For MgHf2O5 (Cmcm), runs with MACE-MPA-0 in MACE 0.3.16 search for the pressure that brings the lattice parameter c to 10.2389 Å, within 0.0100 Å. At settings other than 0, 2.5, 5 and 7.5 GPa, no runs can be done.

Starting at 0 GPa yields 10.4538 Å. It is known that pressure usually shortens the lattice parameters. With the current value too high, that points to 5 GPa, and the run there gives 10.3044 Å. Following a straight line through the last two runs leads to about 7.2 GPa. At 7.5 GPa, nearest to that, the result is 10.2375 Å. The target of 10.2389 Å is met within the tolerance, and the search is complete after three runs.

All runs described above are listed below in the order in which they were made.

```
pressure (GPa)	c (Å)
0	10.4538
5	10.3044
7.5	10.2375
```